Which biaxial strain in the (001) plane gives ZrPtSi (half-Heusler) a mean nearest-neighbour distance of 2.607 Å, within 0.001 Å? To find out, we ran LDA calculations in VASP at several settings. We were able to run the calculations at -1.5, -1, -0.5 and 0 %, and at no other settings.

The initial setting is 0 %, and it gives 2.618 Å. Because stretching a crystal usually moves its atoms apart, a result that is too high tells us which side of the range to try next. We therefore choose -0.5 % and obtain 2.614 Å. A straight line through the last two runs reaches the target at about -1.37 %. The nearest available setting is -1.5 %, which gives 2.607 Å. Since this matches the target of 2.607 Å within the tolerance, no further runs are needed.

The runs are gathered below in the order they were performed.

```
strain (%)  mean nearest-neighbour distance (Å)
0                                         2.618
-0.5                                      2.614
-1.5                                      2.607
```